Setting the c-axis lattice thermal conductivity at 300 K of CaClF (P4/nmm) by pressure

This memo records a search for the pressure at which CaClF (P4/nmm) has a c-axis lattice thermal conductivity at 300 K of 4.6 W/(m K), within 0.2 W/(m K), using PBEsol in Quantum ESPRESSO. The set of permitted settings is 0, 2, 4 and 6 GPa. Runs outside this set are not possible.

At 0 GPa, the first result is 1.9 W/(m K). The extreme setting used first gave a value below the target, so the search continues on one side only, with 2 GPa. The result is 2.8 W/(m K). From a straight line through the two latest results, the target falls at roughly 6.0 GPa. The closest available setting is 6 GPa. It yields 5.0 W/(m K). Between 2 GPa and 6 GPa the result crosses the target. The run at 4 GPa gives 3.9 W/(m K). The results for the adjacent settings 4 GPa and 6 GPa enclose 4.6 W/(m K), yet each lies outside the tolerance. The closest result belongs to 6 GPa and amounts to 5.0 W/(m K). Joining the two results by a straight line gives an estimate of about 5.3 GPa for the target.